Using MACE-MPA-0 in MACE, we went through 12 crystals of three elements one candidate at a time, looking for one with a longitudinal speed of sound of 5.70 km/s, within 0.10 km/s.

For reference, the table below lists the volume per atom of each candidate, taken from earlier calculations.

```
candidate        volume per atom (Å³)
FeTeS (P2_1/c)                  16.50
ZrNbO4 (P2_1)                   11.64
WSnO5 (C2)                      12.42
ZnRuAs2 (R3m)                   22.00
Zr5C2O3 (R-3m)                  12.73
ZnSnCl6 (R-3)                   25.20
Li9Sb2As (Immm)                 16.60
WSiC2 (Pmn2_1)                  11.49
PbTiO3 (P4mm)                   14.44
ZnBeTe2 (P3m1)                  26.33
ZrHfN2 (P4/nmm)                 11.96
MnCoF4 (Cmm2)                   13.32
```

For crystals of three elements, earlier results indicate that the longitudinal speed of sound is mostly lower where the volume per atom is larger. We rely on this when choosing candidates. The first candidate is WSiC2, with a longitudinal speed of sound of 5.95 km/s. Being above the target, this calls for a candidate with a larger volume per atom. Zr5C2O3, at 12.73 Å³, gives 7.01 km/s. The rule of thumb fails for Zr5C2O3, whose result moved away from the target. The volume per atom is clearly not all that counts, but we keep going. Being above the target, this calls for a candidate with a larger volume per atom. Li9Sb2As, at 16.60 Å³, gives 4.77 km/s. Following a straight line through the previous two results, the target lies at a volume per atom of about 14.99 Å³. We therefore take PbTiO3, whose volume per atom of 14.44 Å³ is closest among the rest, and obtain 4.30 km/s. Contrary to the rule of thumb, PbTiO3 takes us further from the target. The volume per atom evidently does not decide everything, and the search goes on. Being below the target, this calls for a candidate with a smaller volume per atom. MnCoF4, at 13.32 Å³, gives 5.73 km/s. This is close enough to 5.70 km/s to satisfy the tolerance, and we take this crystal as the result.